The aim here is to find the share of Rb replaced by K at which the mean nearest-neighbour distance of CsRb3I2Br2 (I4/mmm) reaches 3.4920 Å, within 0.0080 Å. The calculations use PBE in GPAW 26.7.0. Calculations were possible only at 0, 33.3, 66.7 and 100 %.

The search begins at 33.3 %, with a result of 3.5596 Å.

That is too high, and one run does not tell us which way to go, so a second run follows at 100 %. It gives 3.4688 Å.

With the target between the results at 33.3 % and 100 %, 66.7 % is the natural next choice. It gives 3.4909 Å.

Since the result now agrees with the target within the tolerance, no further runs are needed.

From interpolation between the runs, exactly 3.4920 Å corresponds to roughly 66.2 %.